Which of 13 crystals that contain oxygen has a band gap of 4.271 eV, within 0.200 eV? To answer this, the band gap is calculated with PBE+D3(BJ) in VASP for one candidate after another. The structures used here come from an earlier relaxation with PBEsol. The following table gives the mean atomic mass of every candidate. These values are known beforehand.

```
candidate    structure  mean atomic mass (u)
Cd2SnO4           Pbam                  58.2
Li2AlGaO4         C2/m                  21.8
Ag8S3O           F-43m                  81.3
BaSrZn2S2O2       Amm2                  56.5
In2SiGeO7           Cm                  40.2
InAgO            P-42m                  79.6
SiGeO4              C2                  27.5
Cs2TeSeO8        I-4m2                  50.0
AlInO3            C2/m                  38.0
La4Al3GaO12        R-3                  44.9
ZnO          rock salt                  40.7
SiGe3O8            R-3                  31.2
LuGaO3              R3                  58.5
```

For crystals that contain oxygen, earlier results indicate that the band gap is mostly smaller where the mean atomic mass is higher. The choice of candidates follows this trend. The search begins with In2SiGeO7. Its band gap is 2.597 eV. This is too low, so the next candidate has a lower mean atomic mass: Li2AlGaO4, whose mean atomic mass is 21.8 u. It gives 4.872 eV. A linear estimate puts the target at a mean atomic mass of about 26.7 u. Of the remaining crystals, SiGeO4 comes closest with 27.5 u, and its calculation gives 4.292 eV. This is the crystal the search was looking for.